Target for BaO2 (I4/mmm): minimum direct gap of 2.73 eV, tolerance 0.01 eV. The setting varied is strain along [001] under uniaxial stress. Calculations use r2SCAN+D3(BJ)-ATM in the unnamed code. Runs are possible only at -0.75, 0, +0.75 and +1.5 %.

The first calculation, at 0 %, returns 2.70 eV. Too low, and the direction is not yet known. Second run at +1.5 %: 2.76 eV. A straight line through the last two runs reaches the target near +0.75 %. Nearest available setting +0.75 % gives 2.73 eV. Close enough to the target of 2.73 eV. Search finished.